This section determines, by HISS calculations in the unnamed plane-wave code, the pressure that brings the minimum direct gap of H3C4S2NO (P-1) to 2.27 eV within 0.01 eV. Crystal structures were relaxed beforehand with HSE06+D3. Calculations are available only at the following settings: 0, 0.5, 1 and 1.5 GPa.

At 0 GPa the calculation yields 2.35 eV. An extreme setting was used first and gave a value above the target. The search is thus confined to the settings on the opposite side, of which 0.5 GPa is taken next. It yields 2.26 eV. The deviation from 2.27 eV is within the tolerance. The search is complete after two runs.